## Volume per atom of CoNiSi4 (P4/mmm) as a function of strain along [001] under uniaxial stress

Calculations with PBE in VASP are carried out at several settings of strain along [001] under uniaxial stress in order to determine where the volume per atom of CoNiSi4 (P4/mmm) reaches 13.014 Å³, within 0.004 Å³. The set of admissible settings is restricted to -1.5, -0.75, 0, +0.75 and +1.5 %.

The first run, at +1.5 %, gives 13.036 Å³. With the value too high, the relation that stretching a crystal usually gives it more volume determines the side on which to continue. The run at 0 % returns 12.994 Å³. A linear estimate based on the last two results places the target near +0.71 %. The run is made at the closest available setting, +0.75 %, and yields 13.015 Å³. This result is within the tolerance, and the search ends after three runs.